At what pressure does In2NiCu2Ag (P-6m2) have a density of 9.22 g/cm³, within 0.02 g/cm³? SevenNet-0 runs in SevenNet are used to find out. At 0, 1.5, 3 and 4.5 GPa a run is possible, and at no other setting.

At 0 GPa, the first result is 8.96 g/cm³. The value so far is too low. Since pressure raises the density, the next setting is 1.5 GPa. It gives 9.09 g/cm³. Drawing a straight line through the last two results puts the target at about 3.0 GPa. The run at 3 GPa, the nearest setting, gives 9.21 g/cm³. Here the search ends, since the result is within the tolerance.